At which biaxial strain in the (001) plane does the band gap of ZnCd3Se3S (Pm) reach 0.554 eV, within 0.009 eV? Calculations with PBE in GPAW answer this. Calculations are available only at 0, +0.8, +1.6 and +2.4 %.

The first run, at 0 %, gives 0.662 eV.

A result that is too high at an extreme setting leaves settings on one side only. The search therefore continued with +1.6 %. This run gave 0.549 eV.

This is within the tolerance, and the search ended.

Between the runs, an interpolation puts exactly 0.554 eV at about +1.529 %.